## Finding the share of S replaced by Se at which NaBiS2 (I4_1/amd) reaches a target formation energy

To find the share of S replaced by Se that brings the formation energy of NaBiS2 (I4_1/amd) to -0.8386 eV/atom (tolerance 0.0070 eV/atom), we ran a series of LDA calculations in GPAW. Within this study, runs can be made at 0, 25, 50, 75 and 100 % and at no other setting.

Our initial setting of 25 % gives -0.7931 eV/atom. This is too high. Since one run does not show which direction to take, a second run was made at 75 %, giving -0.7242 eV/atom. That step moved away from the target. Reversing direction to 0 % yields -0.8362 eV/atom. No further settings were tried, as this value falls within the tolerance. The search thus required three runs.